This section concerns the biaxial strain in the (11-20) plane needed for the density of LaB2 (P6/mmm) to reach 6.227 g/cm³, within a tolerance of 0.010 g/cm³. I ran PBE calculations in CP2K at successive settings. Calculations can be carried out only at the following settings: -1.5, 0, +1.5 and +3 %.

The first run, at 0 %, gave 6.380 g/cm³. It is known that stretching a crystal usually lowers its density. As my value so far was too high, I moved to +3 %, where the calculation gave 6.231 g/cm³. This is close enough to 6.227 g/cm³ to fall within the tolerance, so no further runs were needed.